Pd3Sn (Cu3Au type): the biaxial strain in the (001) plane that gives a chosen mean nearest-neighbour distance

Goal: the biaxial strain in the (001) plane at which the mean nearest-neighbour distance of Pd3Sn (Cu3Au type) reaches 2.74 Å, within 0.01 Å. Calculations use r2SCAN in the unnamed plane-wave code. The choice is limited to -3, -2, -1 and 0 %. Runs at other settings are not possible.

The first run is at 0 %. It gives 2.83 Å. The result is too high. From physics, stretching a crystal usually moves its atoms apart. That points to -1 % as the next setting. -1 % gives 2.80 Å. The last two points on a straight line give about -3.0 % for the target. The run goes to -3 %, the nearest option, and gives 2.74 Å. -3 % gives 2.74 Å, which meets the target. Three runs were needed.